The biaxial strain in the (100) plane at which In3Ni4Ag3 (P2/m) attains a prescribed density

The question is at which biaxial strain in the (100) plane the density of In3Ni4Ag3 (P2/m) reaches 8.42 g/cm³, within 0.01 g/cm³. It is answered by calculations with PBE in SIESTA 5.4.2. At settings other than 0, +0.75, +1.5 and +2.25 %, no runs could be done.

The calculation at 0 % serves as a starting point and gives 8.59 g/cm³. The current result is too high, and stretching a crystal usually lowers its density. This fixes the side on which the next setting is chosen. At +0.75 % the calculation gives 8.50 g/cm³.

By a linear estimate based on the last two runs, the target lies at about +1.42 %. The next run is therefore at +1.5 %, with the result 8.42 g/cm³. Since this value satisfies the tolerance, the search terminates after three runs.